### Finding the pressure that gives NiSi (Pnma) a chosen lattice parameter c

We look for the pressure at which the lattice parameter c of NiSi (Pnma) reaches 5.5901 Å within 0.0090 Å, and answer this with PET-MAD-S 1.6 calculations in UPET 0.3.1. Calculations are possible at 0, 2.5, 5 and 10 GPa and at no intermediate or further settings.

The first run, at 0 GPa, gives 5.6300 Å.

The current result is too high. It is known that pressure usually shortens the lattice parameters. The search accordingly steps to 5 GPa, where the value becomes 5.5381 Å.

A linear estimate from the last two runs places the target near 2.2 GPa. We run at 2.5 GPa, the closest setting available, and obtain 5.5846 Å.

With this value inside the tolerance, no further run is needed.